At which biaxial strain in the (001) plane does the density of Si3Ge4Sn2C (Imm2) reach 4.90 g/cm³, within 0.01 g/cm³? We answer this with PET-OMAD-S calculations in UPET. Only the settings -1, 0, +1 and +2 % are available for runs.

The first run, at +1 %, gives 4.85 g/cm³.

The value so far is too low. Since stretching a crystal usually lowers its density, the next run uses 0 %. It gives 4.90 g/cm³.

The deviation from the target of 4.90 g/cm³ is within the tolerance, so no further runs are needed.